Among 16 crystals of space group R-3m, I looked for one with a mean nearest-neighbour distance of 1.89 Å, within 0.04 Å, calculating the mean nearest-neighbour distance with PET-OMat-S in UPET 0.3.1 for one candidate at a time. Each candidate's mean atomic mass, known in advance, is given below:

| candidate | mean atomic mass (u) |
|---|---|
| LiScS2 | 29 |
| Sn5Te4Se | 118 |
| Y4MgScOs2 | 101 |
| Zr2HfNbO8 | 48 |
| BP | 21 |
| Mn2InNi4Sb | 73 |
| HgPb3Se4 | 142 |
| InFe6Si | 60 |
| NaLaS2 | 57 |
| AlNiCu2 | 53 |
| Mg3ZnTe4 | 81 |
| Ru2N | 72 |
| AlGaFe3 | 53 |
| Co2Cu3 | 62 |
| CoCuW4 | 143 |
| CaMnO2 | 32 |

The search was guided by a trend seen in earlier results for crystals of space group R-3m, namely that a higher mean atomic mass mostly comes with a larger mean nearest-neighbour distance. For CaMnO2, the first candidate, the result was 2.31 Å. To bring the value down, the next crystal needed a lower mean atomic mass. I took BP, with 21 u, and the result was 1.87 Å. This is the crystal sought. The search took two runs in total.